**Determination of the uniaxial strain along y that yields a prescribed band gap in LuAgSe2 (R-3m)**

For LuAgSe2 (R-3m), the uniaxial strain along y giving a band gap of 1.01 eV within 0.02 eV is searched for, using PBEsol as implemented in the unnamed code. The settings considered here are restricted to -5.1, -4.25, -0.13 and 0 %.

The search is begun at 0 %, where 1.49 eV is found.
The first calculation used the setting at one end of the range and gave a value above the target. The search was accordingly restricted to the remaining side, where -4.25 % yielded 1.06 eV.
From a straight line through the two most recent results, the target is expected at about -4.74 %. The run is made at -5.1 %, the nearest available setting, and gives 0.98 eV.
None of the available settings reproduces 1.01 eV within the tolerance. It lies between the values for the adjacent settings -5.1 % and -4.25 %, of which -5.1 % is the closer, with 0.98 eV. A straight line through both results reaches the target at approximately -4.78 %.